### Finding the strain along [001] under uniaxial stress that gives Ga4Sb3As (P-43m) a target density

The aim of this search is to find the strain along [001] under uniaxial stress at which the density of Ga4Sb3As (P-43m) reaches 5.70 g/cm³, within 0.01 g/cm³. Each run is an LDA calculation in CP2K 2026.2. No run can be made at settings other than -2, -1, 0, +1 and +2 %.

The search starts at 0 %, where the result is 5.66 g/cm³. So far the value is too low. It is known that stretching a crystal usually lowers its density, and this points to −1 % as the next setting. The run there returns 5.68 g/cm³. The last two results define a straight line that reaches the target at about −2.0 %. Since the closest setting available is −2 %, the next run uses it and gives 5.70 g/cm³. This value matches 5.70 g/cm³ within the tolerance, which ends the search.

Here is the complete set of runs from this workflow, arranged by the order of execution.

| strain (%) | density (g/cm³) |
|---|---|
| 0 | 5.66 |
| −1 | 5.68 |
| −2 | 5.70 |